For CaCdCo4O8 (F-43m), the pressure is sought at which the density comes to 5.92 g/cm³, with a tolerance of 0.03 g/cm³. Each run uses PBE as implemented in VASP. The available runs are restricted to the settings 0, 5, 10 and 20 GPa.

A first calculation at 0 GPa gives 5.63 g/cm³.

As the current value is too low and pressure raises the density, the search moves to 10 GPa. The result there is 5.93 g/cm³.

The result agrees with the target of 5.92 g/cm³ within the tolerance, so no further run is needed.